Goal: find, among 12 point defects in crystals that contain tantalum, a crystal whose change in volume per atom is −0.616 % give or take 0.100 %. Method: rev-vdW-DF2, code: VASP 6.6.1, one crystal per run. Earlier calculations give the distance to the site's neighbours for each candidate, as listed below.

\begin{tabular}{lrrr}
\hline
candidate & crystal structure & defect & mean distance to neighbours (Å) \\
\hline
HfTaTe2S2 & P3m1 & 12.5\% Br & 2.84 \\
HfTaSnSe6 & P3m1 & Bi-doped, cell of 36 atoms & 2.82 \\
TaPtSe4 & P-3m1 & Cr-doped, cell of 24 atoms & 2.49 \\
TaMo3Se8 & P-6m2 & 3.12\% Bi & 2.90 \\
TiTaTe4 & P-3m1 & Hf-doped, cell of 24 atoms & 2.84 \\
Ta2CuS4 & P3m1 & C-doped, cell of 28 atoms & 1.92 \\
Ta3MoSe8 & Cm & 6.25\% P & 2.45 \\
TaW3S8 & Pmm2 & Bi-doped, cell of 24 atoms & 2.65 \\
TaSnSe2S2 & Pm & P-doped, cell of 24 atoms & 2.58 \\
TaWTe2Se2 & P3m1 & Br-doped, +2\% biaxial strain in the (0001) plane, cell of 24 atoms & 2.76 \\
TaTeS & P-6m2 & 25\% Nb & 2.80 \\
TaMo3Se4S4 & P3m1 & 25\% As & 2.61 \\
\hline
\end{tabular}

For point defects in crystals that contain tantalum, earlier results show a change in volume per atom that is mostly larger where the distance to the site's neighbours is larger. We let this guide which candidate to try. We begin with HfTaTe2S2 with 12.5% Br and obtain 0.396 %. Too high. The next candidate is Bi-doped TaW3S8, with a smaller distance to the site's neighbours of 2.65 Å, and it gives 5.256 %. The result for Bi-doped TaW3S8 moved away from the target, against the rule of thumb, so the distance to the site's neighbours is not all that counts. We carry on with the search. To bring the value down we choose a smaller distance to the site's neighbours: C-doped Ta2CuS4 has 1.92 Å and gives −0.979 %. Below target, so we go to Ta3MoSe8 with 6.25% P, whose distance to the site's neighbours is larger at 2.45 Å. Result: −0.570 %. That is within the tolerance, so this is the crystal we were looking for.